Picking one of the crystals of three elements to match a minimum direct gap

Question: which of 10 crystals of three elements has a minimum direct gap of 0.951 eV, within 0.080 eV? Minimum direct gap was calculated one candidate at a time with RPBE in Elk. The input structures are PBE-relaxed. The mean atomic mass of each candidate is already known:

| candidate | structure | mean atomic mass (u) |
|---|---|---|
| Ga2InP3 | P3m1 | 57.9 |
| ZrHfSe4 | P-4m2 | 97.6 |
| Y2MgTe4 | P-6m2 | 101.8 |
| BaZrO3 | cubic perovskite | 55.3 |
| Ga2AsP | P3m1 | 61.3 |
| Sc2InN3 | Immm | 41.1 |
| ZrPbTe3 | P4mm | 136.2 |
| Ga2AsP | P-4m2 | 61.3 |
| ScGaN2 | P-4m2 | 35.7 |
| HfSiC2 | R3m | 57.6 |

Earlier results for crystals of three elements show that those with a higher mean atomic mass mostly have a smaller minimum direct gap. That guides the choice here. The first run, for HfSiC2, gives 1.314 eV. That is above target. Next is Ga2AsP (P3m1), with a higher mean atomic mass of 61.3 u. Result: 0.819 eV. Too low, so next a crystal with a lower mean atomic mass: Ga2InP3 (57.9 u), which gives 0.901 eV. That is close enough to 0.951 eV to be within the tolerance, so this crystal is the one sought.